### Matching a target minimum direct gap within a set of crystals that contain oxygen

Here we search among 13 crystals that contain oxygen for a crystal with a minimum direct gap of 3.178 eV, give or take 0.100 eV. Each candidate is calculated separately with PBEsol in the unnamed plane-wave code.

We can draw on earlier calculations here, since they give the formation energy of every candidate. The table that follows summarizes them.

| candidate | structure | formation energy (eV/atom) |
|---|---|---|
| Sr2Sb2S3O2 | C2/m | -1.60 |
| SrPtTeO6 | P312 | -1.50 |
| WPbO5 | Amm2 | -1.50 |
| Mg3Al2SnO8 | Cm | -2.63 |
| Sc2O3 | P-3m1 | -3.53 |
| BaTi2PbO6 | Amm2 | -2.80 |
| Ti3Pb2O8 | C2/m | -2.54 |
| BaSrHfTiO6 | P4/nmm | -3.30 |
| TiSnPb2O6 | P2_1/c | -1.91 |
| Nb4Cu2O11 | C2/m | -2.23 |
| Na2TlAgO2 | I4mm | -0.81 |
| Sr2TiGeO6 | P-3m1 | -2.60 |
| LaY2ScO6 | P3m1 | -3.48 |

Earlier work on crystals that contain oxygen shows a trend that helps here, since a higher formation energy tends to come with a smaller minimum direct gap. Following this trend, we can pick the next candidate more sensibly.

Our first choice is Nb4Cu2O11. Its minimum direct gap turns out to be 0.543 eV. This is too low, so we next try a crystal with a lower formation energy: Sc2O3, whose formation energy is -3.53 eV/atom. It gives 3.916 eV. From a linear estimate based on the last two results, the target lies at a formation energy of about -3.25 eV/atom. Among those left, BaSrHfTiO6 is nearest (-3.30 eV/atom) and gives 1.852 eV. Estimate by straight line: formation energy ≈ -3.45 eV/atom. Next LaY2ScO6 (-3.48 eV/atom): 3.794 eV. This is where the search finishes, and it finishes without finding the crystal we wanted. From what we have learned so far, and following the rule behind the search, its formation energy ought to fall between -3.48 eV/atom and -3.30 eV/atom. None of the remaining candidates has a formation energy in that interval, so no further runs are needed. For reference, the best result came from LaY2ScO6, at 3.794 eV.